GaP (R-3m): finding the right pressure for a target lattice parameter a

What pressure puts the lattice parameter a of GaP (R-3m) at 3.6997 Å? Within 0.0070 Å is good enough. We try settings one by one with r2SCAN+D3(BJ) in GPAW. The choices are 0, 4, 8 and 12 GPa. Those are the only settings we can run.

Let's begin at 0 GPa. We get 3.8429 Å. So far the value is too high. We know that pressure usually shortens the lattice parameters. So the next setting is 8 GPa. It gives 3.7389 Å.

A linear estimate from the last two runs says about 11.0 GPa. Closest available is 12 GPa. It gives 3.6985 Å. Close enough to 3.6997 Å. We can stop.